Here the question is at what pressure the lattice parameter a of CaInH2N (P-6m2) comes to 3.4954 Å within 0.0020 Å, and it is answered by rev-vdW-DF2 calculations run in Quantum ESPRESSO. Runs are restricted to 0, 1, 2 and 3 GPa.

The search begins at 0 GPa, where the result is 3.5383 Å. It is known that pressure usually shortens the lattice parameters. With the current value too high, 1 GPa is chosen next and yields 3.5222 Å. A linear estimate from the last two points puts the target near 2.7 GPa, so the next run is at 3 GPa, the closest available setting. It yields 3.4959 Å. With this value inside the tolerance, the search is complete.